Matching a wanted mean nearest-neighbour distance among crystals that contain aluminium

Among 9 crystals that contain aluminium, one is sought whose mean nearest-neighbour distance is 2.417 Å, within 0.002 Å. Each candidate is calculated in turn, using GFN1-xTB in tblite. The table below lists the mean atomic mass of each candidate. These values are already known.

| candidate | structure | mean atomic mass (u) |
|---|---|---|
| Al2AsP | R3m | 40.0 |
| Al2Ga2SbAsP2 | P-4 | 56.5 |
| Al3InAs2P2 | C2 | 50.9 |
| Al2InAs2P | P3m1 | 58.3 |
| Al3Ga2As4P | R3m | 55.1 |
| Al2Ga4SbAs3P2 | Cm | 61.8 |
| Al5AsP4 | R3m | 33.4 |
| Al8AsP7 | Pmm2 | 31.7 |
| AlGa2As2P | I-4m2 | 57.9 |

Earlier work on crystals that contain aluminium gives a rule. A higher mean atomic mass mostly means a larger mean nearest-neighbour distance. The search follows this rule.

The first candidate is AlGa2As2P. Its mean nearest-neighbour distance comes out as 2.434 Å. The value is too high. So the search moves to a lower mean atomic mass. The next candidate is Al3InAs2P2 (50.9 u), which gives 2.394 Å. A linear estimate from the last two results places the target near a mean atomic mass of 54.9 u. The closest remaining candidate is Al3Ga2As4P (55.1 u). It gives 2.417 Å. So this crystal meets the target of 2.417 Å. The search stops.